# A search among crystals of two elements for a prescribed band gap

The aim is to identify, from 16 crystals of two elements, a crystal whose band gap equals 6.6 eV with a tolerance of 0.2 eV. Candidates are calculated one after another with G0W0@LDA in ABINIT. Structural relaxation was carried out beforehand at the LDA level. The table below lists the previously known mean atomic mass of each candidate.

| candidate | mean atomic mass (u) |
|---|---|
| AgCl (rock salt) | 71.7 |
| Ag2O (Pn-3m) | 77.2 |
| HfO2 (fluorite) | 70.2 |
| GaN (wurtzite) | 41.9 |
| AlP (zinc blende) | 29.0 |
| K3Sb (Fm-3m) | 59.8 |
| AlSb (zinc blende) | 74.4 |
| GaP (zinc blende) | 50.3 |
| AlAs (zinc blende) | 51.0 |
| Rb2Te (P6_3/mmc) | 99.5 |
| SiC (zinc blende) | 20.0 |
| GaN (zinc blende) | 41.9 |
| ZrO2 (P4_2/nmc) | 41.1 |
| GaAs (zinc blende) | 72.3 |
| AlN (NiAs type) | 20.5 |
| TiO2 (Fd-3m) | 26.6 |

In the case of crystals of two elements, earlier work shows that a higher mean atomic mass is largely associated with a smaller band gap, and the search is steered accordingly.

The first candidate, AgCl, gives a band gap of 2.4 eV. The result is below the target, so AlN, with a lower mean atomic mass of 20.5 u, is calculated next and gives 6.5 eV. The result agrees with 6.6 eV within the tolerance, so this crystal is the one sought.